The aim is to identify which of 9 phosphorus interstitials has a defect formation energy of 0.9 eV, to within 0.1 eV. The defect formation energy is calculated with SevenNet-l3i5 in SevenNet 0.13.0, one candidate at a time. The following table lists the maximum shift of a host atom of the candidates, taken from earlier calculations.

| candidate | crystal structure | defect | max. shift of a host atom (Å) |
|---|---|---|---|
| B2AsP | P-4m2 | P interstitial, cell of 33 atoms | 1.0 |
| Al2PN | P3m1 | P interstitial, −2% biaxial strain in the (0001) plane, cell of 37 atoms | 1.8 |
| KMgP | P4/nmm | P interstitial, cell of 25 atoms | 1.1 |
| TaNb5AsP5 | Cm | P interstitial, cell of 37 atoms | 1.9 |
| Ga4Sb3P | Amm2 | P interstitial, cell of 33 atoms | 1.3 |
| AlGa2PN2 | Cm | P interstitial, cell of 25 atoms | 0.7 |
| GaP | I-4m2 | P interstitial, +1.2% biaxial strain in the (001) plane, cell of 33 atoms | 0.8 |
| Ga2In6As7P | Pm | P interstitial, cell of 33 atoms | 1.0 |
| MoP | WC type | P interstitial, cell of 37 atoms | 0.4 |

As earlier results for phosphorus interstitials show, those with a larger maximum shift of a host atom mostly have a lower defect formation energy, and this relationship informs the order in which candidates are examined. The first candidate is the P interstitial in Ga4Sb3P, with a defect formation energy of 1.2 eV. Since the result exceeds the target, the next candidate is chosen with a larger maximum shift of a host atom. This is the P interstitial in Al2PN, with a maximum shift of a host atom of 1.8 Å, and its calculation yields 1.0 eV. This crystal is therefore the one that was sought, and the search ends after two runs.